This page tracks a search through 12 crystals of three elements for a minimum direct gap of 6.09 eV within 0.20 eV, with each candidate calculated separately in GPAW at the PBEsol level. Below, each candidate is shown with its mean atomic mass, known beforehand.

```
candidate,structure,mean atomic mass (u)
K4NaCl5,I4/m,35.7
MgSiO3,R-3,20.1
Ti2GeO6,C2,29.4
SnSiO3,cubic perovskite,39.0
Si3Ge4Sn,Pmm2,61.7
AlCuS2,Pmn2_1,38.7
Y3GaN4,P-43m,49.1
TaO2F,P4_2/mmc,58.0
Y5InN6,C2/m,53.6
TaBiO4,I4_1/amd,75.7
Ga5InAs6,Cm,76.1
Zn2SO,Cm,44.7
```

Since earlier results for crystals of three elements show that those with a higher mean atomic mass mostly have a smaller minimum direct gap, we let the mean atomic mass guide which candidate comes next.

The search begins with Ga5InAs6, at 0.17 eV.

Below target. The next choice is MgSiO3, with a lower mean atomic mass of 20.1 u. Its result is 6.15 eV.

Since the result agrees with the target value, 6.09 eV, within the tolerance, this is the crystal we wanted.